Among 11 films that contain yttrium, one with a surface energy of 0.4 J/m², within 0.1 J/m², was sought. Candidates were calculated one after another with CHGNet 0.3.0 in the chgnet package.

Earlier calculations had already given the mean nearest-neighbour distance for every candidate. These values are shown in the table.

```
candidate	crystal structure	film	mean nearest-neighbour distance (Å)
LuYO3(11-20)	P3m1	7.2 Å	2.141
YSn3(111)	Cu3Au type	8.0 Å	3.244
Y2O3(0001)	P-3m1	5.8 Å	2.295
YNi(010)	Pnma	8.1 Å	2.608
YAlO3(11-20)	R-3c	10.6 Å	1.954
Y2Sc2Si3(11-20)	P-6m2	7.1 Å	2.682
Y2ZnNiO6(11-20)	R-3	5.4 Å	1.971
YCrO3(001)	Pnma	7.8 Å	2.041
YNi2B2C(100)	I4/mmm	5.3 Å	1.828
Y3Ru(100)	Pnma	3.6 Å	2.791
LaYO3(11-20)	P3m1	5.7 Å	2.233
```

Among films that contain yttrium, a larger mean nearest-neighbour distance had mostly gone with a lower surface energy in earlier results. The search used this as a guide, within films that contain yttrium only.

The first candidate was YNi2B2C(100), with a calculated surface energy of 1.2 J/m². The result lay above the target. The next candidate, YSn3(111), had a larger mean nearest-neighbour distance (3.244 Å) and gave 0.4 J/m². This crystal met the target, so the search stopped here.